We searched 9 films with (0001) faces for one with an electron affinity of 3.60 eV, to within 0.07 eV. Candidates were calculated one after the other with PBE in SIESTA. Before these calculations, the structures were relaxed with a different method, PBEsol.

Below, the candidates are listed together with their band gap from earlier calculations.

```
candidate          crystal structure                    film  band gap (eV)
MgTiO3(0001)                       –  9 Å, Mg at the surface          3.675
GeSb2Te2Se2(0001)               R-3m                  13.0 Å          0.492
GaInO3(0001)                     R-3                  18.8 Å          1.785
Ge(0001)                    P6_3/mmc         6.6 Å, H-capped          0.859
La2O3(0001)                    P-3m1                  18.1 Å          3.979
MgTi2GeO6(0001)                    –  9 Å, Ge at the surface          2.480
Al2O3(0001)                     R-3c                   4.3 Å          3.530
MgTi2SnO6(0001)                    –  9 Å, Sn at the surface          2.876
InCu3O2(0001)                   R-3m                   6.5 Å          0.946
```

Among films with (0001) faces, a larger band gap mostly goes with a smaller electron affinity, according to earlier results. This guides which candidate to try next. The first candidate is InCu3O2(0001), whose electron affinity comes out as 3.77 eV. Since the result is too high, we moved to a larger band gap and calculated GaInO3(0001) (1.785 eV), obtaining 4.39 eV. For GaInO3(0001), the value moved away from the target instead of toward it. Clearly the band gap is not the only factor, but the search goes on. Since the result is too high, we moved to a larger band gap and calculated MgTi2SnO6(0001) (2.876 eV), obtaining 2.77 eV. The linear estimate based on the last two results is a band gap of about 2.317 eV. We therefore calculated MgTi2GeO6(0001), whose band gap of 2.480 eV is the closest among those left, and obtained 3.61 eV. This crystal is the one we were looking for, and the search ends here.